Identifying a crystal with a given change in volume per atom among point defects in crystals that contain sulfur

Objective: one of 13 point defects in crystals that contain sulfur with a change in volume per atom of 1.0 %, to within 0.2 %. Method: PBE+D3(BJ) in VASP 6.6.1, one candidate per run. The distance to the site's neighbours of the candidates, known from previous calculations, is listed below.

```
candidate	crystal structure	defect	mean distance to neighbours (Å)
TaWS4	P-6m2	As-doped, cell of 24 atoms	2.638
MoSnS4	P-6m2	Sc-doped, −2% biaxial strain in the (0001) plane, cell of 24 atoms	2.512
MoS2	P6_3/mmc	25% P	2.433
NbWMo2S8	P3m1	Sb-doped, cell of 36 atoms	2.586
TaS2	P6_3/mmc	As-doped, cell of 24 atoms	2.604
ReW2MoS8	Pmm2	Ta-doped, cell of 24 atoms	2.437
ZrWSe2S2	P3m1	25% Cl	2.616
WSeS	P-3m1	12.5% P	2.427
WMoSeS3	P3m1	16.7% Nb	2.495
HfTiSn2S8	P3m1	Ga-doped, cell of 36 atoms	2.468
HfMoS4	P-6m2	25% Bi	2.986
ZrHf2SeS5	P3m1	12.5% V	2.487
NbWSe2S2	P-6m2	12.5% P	2.447
```

The selection is guided by earlier results for point defects in crystals that contain sulfur: in these, distance to the site's neighbours and change in volume per atom mostly increase together. For NbWSe2S2 with 12.5% P, the first candidate, the calculated change in volume per atom is -0.7 %. The value falls short of the target. Sc-doped MoSnS4, whose distance to the site's neighbours is larger at 2.512 Å, is calculated next. It gives 1.0 %. This is the crystal that was sought, and the search ends.